For YAlO3 (R-3c), which biaxial strain in the (0001) plane gives a density of 5.374 g/cm³? A result within 0.006 g/cm³ counts. We find out with PBEsol in VASP. The calculations can be done at -0.5, 0, +0.5 and +1 %. No other settings are available.

At 0 %, the first run gives 5.417 g/cm³. With the value too high, we look to what we know: stretching a crystal usually lowers its density. This points to +0.5 %, which gives 5.377 g/cm³. This is close enough to the target of 5.374 g/cm³, and we stop after two runs.